## Selecting from crystals that contain lead by effective electron mass

The task is to find, among 12 crystals that contain lead, a crystal whose effective electron mass is 0.633 mₑ, within 0.030 mₑ. Each candidate is calculated in turn with rev-vdW-DF2 as implemented in VASP 6.6.1. The table below lists the band gap of the candidates, as obtained in earlier calculations.

```
candidate,structure,band gap (eV)
PbCSNCl,P2_1/m,2.8
Zn3PbO4,R3m,0.9
GePb7O8,Cm,1.1
MnPbCl6,R3,1.2
Pb2Bi2Se5,P-3m1,0.3
ZnPbSe2,P3m1,0.5
PbZrO3,P4mm,2.2
ZnPb2O3,P4mm,1.5
BePb4Se4S,I4mm,0.5
MgPbI4,R-3m,1.4
Pb3SeO6,Cmcm,1.8
LaNbPb2O6,Pmm2,1.8
```

Among crystals that contain lead, a larger band gap has mostly gone together with a larger effective electron mass in earlier results, and the choice of candidates is guided by this.

The first candidate is PbCSNCl, with an effective electron mass of 0.904 mₑ. Because this is too high, the search moves to Pb3SeO6, a crystal with a smaller band gap of 1.8 eV. Its result is 0.625 mₑ. With this result, the crystal sought has been found, after two runs in total.